## Ionisation energy of SiC (zinc blende) as a function of thickness of a hydrogen-capped film with (110) faces

For SiC (zinc blende), the thickness of a hydrogen-capped film with (110) faces is varied until the ionisation energy is within 0.005 eV of 5.063 eV. The runs use PBEsol in Quantum ESPRESSO. Geometries come from a prior relaxation with PBE. No runs can be made at settings other than 6.2, 10.8, 15.5 and 20.1 Å.

The search begins at 20.1 Å, which gives 5.041 eV.

Starting from an extreme setting gave a value that is too low. That leaves settings on one side only, and the next run, with 15.5 Å, gives 5.043 eV.

Continuing in the same direction, the next run is at 6.2 Å and yields 5.151 eV.

With the target bracketed by 6.2 Å and 15.5 Å, the next setting is 10.8 Å. The result is 5.064 eV.

This meets the target: at 10.8 Å, the result is 5.064 eV, after four runs in total.